# Finding the biaxial strain in the (001) plane that gives CdF2 (fluorite) the wanted in-plane stress

For CdF2 (fluorite), we search for the biaxial strain in the (001) plane that gives an in-plane stress of 1.85 GPa within 0.30 GPa, calculating each setting with AM05 in SIESTA 5.4.2. Keep in mind that calculations are available only at -1.6, -0.8, +0.8 and +1.6 %, so the answer has to be one of these settings.

The first run, at −1.6 %, gives −3.12 GPa. So far the result is too low. Recall that more stretching needs more tensile stress. Following that, we try +0.8 % next and obtain 1.77 GPa. That is close enough to the target of 1.85 GPa, and the search ends after two runs.